We ask at which strain along [100] under uniaxial stress the uniaxial stress of Cs2LaTa2O8 (P4/mmm) reaches -1.1 GPa, within 0.2 GPa, and answer this with calculations using MACE-MPA-0 in MACE 0.3.16. Only the settings -1.6, -0.8, +0.8 and +1.6 % enter the calculations, so the answer must come from among them.

At -1.6 %, the first calculation yields -2.5 GPa. The current result is too low, and more stretching needs more tensile stress. The next run therefore uses +0.8 % and yields 1.2 GPa. From the last two runs, a linear estimate gives about -0.69 %. The nearest setting we can use is -0.8 %, which yields -1.2 GPa. This is within the tolerance of the target value, so the search ends.

The runs discussed above appear in order in the following table.

```
strain (%)	uniaxial stress (GPa)
-1.6	-2.5
0.8	1.2
-0.8	-1.2
```